For AlInAsP (Pmm2), the strain along [001] under uniaxial stress is varied until the band gap comes within 0.010 eV of 0.914 eV. All runs use PBEsol in GPAW. Calculations can be run at -1.5, 0, +1.5 and +3 % and at no other settings.

Starting at 0 % gives a value of 1.049 eV. The value lies above the target. A second point is needed. At +3 %, the result is 0.909 eV. The result meets the target within the tolerance. No further runs are needed.